## Finding the pressure that gives ZnO (wurtzite) a chosen band gap

For ZnO (wurtzite), which pressure gives a band gap of 0.78 eV, within 0.01 eV? We answer this with calculations in CP2K 2026.2, using PBE. Calculations can be run only at the following settings: 0, 2.5, 5 and 7.5 GPa.

The first run, at 2.5 GPa, gives 0.72 eV. This is below the target. With only one result, the direction is not yet known, so a second run at 5 GPa is needed. It yields 0.75 eV. A straight line through the last two runs reaches the target at about 7.5 GPa. The nearest available setting is 7.5 GPa, which gives 0.77 eV. That is close enough to the target to count, and the search ends here.